This search targets a density of 6.29 g/cm³, within 0.01 g/cm³, for VNiF (R3m), varying the biaxial strain in the (0001) plane. All runs use PBE in VASP. Calculations are available only at the following settings: -2.25, -1.5, -0.75 and 0 %.

At −2.25 %, the first run yields 6.35 g/cm³. It is known that stretching a crystal usually lowers its density. As the value was too high, the search moved to −0.75 %, and the result was 6.22 g/cm³.

A linear estimate based on the last two runs points to about −1.56 %, and the nearest available setting, −1.5 %, yields 6.28 g/cm³. This meets the target within the tolerance. In total, three runs were needed.